At which shear strain between [0001] and [1-100] does the band gap of ZrRuN2 (R-3m) reach 0.35 eV, within 0.01 eV? We answer this with PBEsol calculations in VASP 6.6.1. The settings available for the runs are 0, +1.2, +2.4 and +3.6 %, and no others.

First setting: 0 %. Result: 0.42 eV.

The value from the first run, made at the extreme setting, is too high. With only one direction left, we take +1.2 % next. The result is 0.39 eV.

Following a straight line through the two latest results, the target should lie near +2.8 %. The run at +2.4 %, the nearest setting, gives 0.35 eV.

The run at +2.4 % gives 0.35 eV, which meets the target of 0.35 eV. The search ends here after three runs.